Problem: at which biaxial strain in the (100) plane does the volume per atom of Mg2GeSnO6 (Cm) reach 12.09 Å³, to within 0.02 Å³? We answer this with rigid-ion Morse calculations in LAMMPS. Keep in mind that calculations are available only at -1.6, -0.8, 0, +0.8 and +1.6 %, so the answer has to be one of these settings.

The first run, at 0 %, gives 11.91 Å³. So far the result is too low. Recall that stretching a crystal usually gives it more volume. Following that, we try +1.6 % next and obtain 12.10 Å³. That is within the tolerance, which ends the search after two runs. The exact target of 12.09 Å³ would lie at about +1.516 %, according to an interpolation between the runs.